Finding the strain along [001] under uniaxial stress that gives SnS2 (Fd-3m) the band gap we want

We run CP2K with LDA on SnS2 (Fd-3m) and change the strain along [001] under uniaxial stress until the band gap lands on 0.784 eV, within 0.009 eV. The settings we can actually compute are -3.6, -2.4, -1.2 and 0 %, and that is the full list.

We start at 0 % and get 0.918 eV.

Starting at an end of the range, we get a value that is too high. That leaves one direction to search in. -2.4 % comes next and gives 0.790 eV.

Close enough: the result sits within the tolerance, so the search ends here.